Goal: the biaxial strain in the (10-10) plane at which Ti3V2Si3 (P6_3/mcm) has a density of 4.647 g/cm³, within 0.020 g/cm³. Calculations with r2SCAN in VASP. Only -1.5, 0, +1.5 and +3 % are available as settings.

The first setting, 0 %, gives 4.800 g/cm³. Value too high. Because stretching a crystal usually lowers its density, the search moves to +3 %. Result: 4.608 g/cm³. The results at 0 % and +3 % straddle the target. +1.5 % lies between and gives 4.705 g/cm³. +1.5 % and +3 % are neighbouring settings, and the target of 4.647 g/cm³ falls between their results, yet neither result is within tolerance. The search ends without a match. The closest result is 4.608 g/cm³, for +3 %. Linear interpolation puts the target at about +2.4 %.